## Which pressure gives Ga5Sb2As2P (R3m) the mean nearest-neighbour distance I want

This page records a search for the pressure that brings the mean nearest-neighbour distance of Ga5Sb2As2P (R3m) to 2.4173 Å (tolerance 0.0030 Å), using PET-OMAD-S in UPET. The only settings available for runs are 0, 1.5, 3, 4.5 and 6 GPa.

The first run, at 0 GPa, gives 2.4609 Å. The result so far is too high. Since pressure usually brings the atoms closer together, I moved to 3 GPa, which gives 2.4248 Å. Still short of the target in the same direction. At 4.5 GPa the result is 2.4097 Å. The two neighbouring settings 3 GPa and 4.5 GPa enclose the target of 2.4173 Å, but both results miss it by more than the tolerance. The best I have is 3 GPa, which gives 2.4248 Å. By linear interpolation, the target would sit at about 3.7 GPa.